Calculations with PBEsol in the unnamed code are used to find the biaxial strain in the (0001) plane at which the strain normal to the plane of AlGaSbAs (R3m) equals 0.83 % within 0.20 %. The choice is limited to -3, -1.5, +1.5 and +3 %, since calculations are possible at these settings and at no others.

The first run, at -3 %, gives 1.59 %.

It is known that a crystal that is stretched in a plane usually gets thinner across it. Because the current value is too high, the next run used -1.5 % and obtained 0.78 %.

This is within the tolerance. The search is complete after two runs.